Finding the strain along [100] under uniaxial stress at which Ba2MnFeO6 (P4/mmm) reaches a target volume per atom

Which strain along [100] under uniaxial stress gives Ba2MnFeO6 (P4/mmm) a volume per atom of 11.84 Å³, allowing 0.01 Å³? The answer comes from calculations with PBEsol, run in Quantum ESPRESSO. Runs can only be done at -2.4, -1.6, -0.8 and 0 %. Nothing in between is available.

We start at 0 % and obtain 11.87 Å³. So far the result is too high. It is known that stretching a crystal usually gives it more volume. This points to −1.6 % as the next setting, and it gives 11.80 Å³. The linear estimate from the last two runs puts the target near −0.69 %. We run at −0.8 %, the closest setting, and obtain 11.84 Å³. The run at −0.8 % gives 11.84 Å³, which meets the target, after three runs in total.